The target is a mean nearest-neighbour distance of 2.985 Å for InAg2Sn (P-6m2), with a tolerance of 0.002 Å, and the setting to be varied is the strain along [0001] under uniaxial stress. The calculations are done with PBE in the unnamed plane-wave code. Runs can be carried out only at -1.5, -0.75, 0, +0.75 and +1.5 %, so the answer has to be found among these settings.

The search begins at 0 %, where the result is 2.990 Å.

Stretching a crystal usually moves its atoms apart, as is known from physics. With the current value too high, this fixes the side on which the next setting lies, and −0.75 % was therefore run. Its result was 2.982 Å. Between the neighbouring settings −0.75 % and 0 %, the result passes through the target of 2.985 Å, but neither setting itself lies within the tolerance. A straight line between their results suggests the target would be reached at about −0.47 %. The closest actual result is that of −0.75 %, namely 2.982 Å.